### Finding the right biaxial strain in the (0001) plane for a target volume per atom in Si3Ge3N8 (R-3m)

Using PBE in GPAW, I looked for the biaxial strain in the (0001) plane at which the volume per atom of Si3Ge3N8 (R-3m) equals 9.62 Å³ to within 0.01 Å³. I could only run the calculations at 0, +0.5, +1 and +1.5 %, so the answer has to come from those settings.

At 0 %, the result is 9.37 Å³. So far the value was too low. It is well established that stretching a crystal usually gives it more volume, so the next setting to try was +1 %, and it gave 9.53 Å³. A straight line through the last two runs reaches the target at about +1.56 %. The nearest setting available is +1.5 %, and it gives 9.61 Å³. That result lies within the tolerance, so three runs were all it took.

Here is the full record of those runs, in the order they were made.

<table>
<tr><th>strain (%)</th><th>volume per atom (Å³)</th></tr>
<tr><td>0</td><td>9.37</td></tr>
<tr><td>1</td><td>9.53</td></tr>
<tr><td>1.5</td><td>9.61</td></tr>
</table>